Here we have 13 crystals of two elements. We want one whose elastic constant C11 is 133 GPa, give or take 10 GPa. The runs use r2SCAN in the unnamed code, one candidate at a time. The table shows the mean nearest-neighbour distance for each candidate. These values come from earlier calculations.

```
candidate,mean nearest-neighbour distance (Å)
Mg3Sb2 (P-3m1),2.878
PtSe2 (Pa-3),2.548
In2S3 (R-3c),2.569
MgO (P4_2/mnm),1.951
TaN (I4_1md),2.215
Au3Pd (Cu3Au type),2.877
CO2 (I-42d),1.391
SrGe4 (I4/mmm),2.789
Na2Te (P6_3/mmc),3.163
TiMo2 (I4/mmm),2.694
Y2S3 (P-3m1),2.725
Al6Ru (R-3),2.694
GaSn2 (fluorite),2.961
```

The mean nearest-neighbour distance helps us here. In earlier results for crystals of two elements, crystals with a larger mean nearest-neighbour distance mostly had a lower elastic constant C11.

1. We start with Na2Te. The result is 40 GPa.
2. The value is below the target. Next comes GaSn2, whose mean nearest-neighbour distance is smaller at 2.961 Å. The result is 54 GPa.
3. A linear estimate through the two most recent results gives a mean nearest-neighbour distance of about 1.821 Å. Of the candidates still available, MgO lies nearest at 1.951 Å, and its result is 132 GPa.

This crystal meets the target of 133 GPa. The search ends after three runs.